Matching a set defect formation energy within point defects in crystals that contain carbon

We look among 9 point defects in crystals that contain carbon for one whose defect formation energy is 5.66 eV, to within 0.20 eV. Each candidate is calculated separately with PBEsol in VASP.

For every candidate, the outward shift of the neighbours is available from earlier calculations. They are listed below.

| candidate | crystal structure | defect | mean outward shift of neighbours (Å) |
|---|---|---|---|
| Sc2BC2 | I4/mmm | Sc vacancy, cell of 24 atoms | 0.133 |
| Al8C3N4 | R-3m | N vacancy (site 2 of 2), cell of 44 atoms | 0.106 |
| BaC2S2N2 | C2/c | C vacancy, cell of 27 atoms | -0.153 |
| LaLuCO | R3m | Lu vacancy, cell of 27 atoms | 0.364 |
| WMoSiC | P3m1 | W vacancy, cell of 35 atoms | 0.086 |
| Ti3Al3Si2C4 | P3m1 | Si vacancy (site 2 of 2), cell of 47 atoms | 0.013 |
| Zr2Hf3CN4 | Cm | Hf vacancy (site 2 of 3), cell of 29 atoms | 0.107 |
| ZrNbCN | P4/mmm | N vacancy, cell of 31 atoms | 0.065 |
| Si3C | P3m1 | Si vacancy (site 1 of 9), cell of 35 atoms | -0.536 |

Earlier results for point defects in crystals that contain carbon show that those with a larger outward shift of the neighbours mostly have a higher defect formation energy. That guides the choice here.

We start with the C vacancy in BaC2S2N2, which gives 1.82 eV. The value falls short. A larger outward shift of the neighbours should help, so the Lu vacancy in LaLuCO, at 0.364 Å. It gives 5.76 eV. So this is the crystal we were looking for.